To find the pressure that brings the volume per atom of RuSe2 (Pa-3) to 16.697 Å³ within 0.030 Å³, runs with PBEsol in VASP 6.6.1 are made at several settings. Runs could be performed at 0, 1.5, 3, 4.5 and 6 GPa and at no other settings.

Starting at 0 GPa, the value obtained is 17.282 Å³. The value so far was too high. Since pressure lowers the volume per atom, the next run moved to 3 GPa, which gave 16.979 Å³. Drawing a straight line through the last two results puts the target near 5.8 GPa, so the next run is at 6 GPa, the closest setting available. It gives 16.703 Å³. The result falls within the tolerance, which concluded the search.